Find the biaxial strain in the (0001) plane at which NiSe2 (CdI2 type) has a mean nearest-neighbour distance of 2.420 Å, within 0.002 Å. The runs use vdW-DF-cx in SIESTA. The available settings are limited to -2.4, -1.2, 0, +1.2 and +2.4 %.

Run 1, at 0 %, gives 2.415 Å. With the value too low and given that stretching a crystal usually moves its atoms apart, the search moves to +1.2 %. Result: 2.426 Å. Neither 0 % nor +1.2 % is within the tolerance, although 2.420 Å lies between their results. Of the two, 0 % is closer, with 2.415 Å. Straight-line interpolation puts the target at about +0.5 %.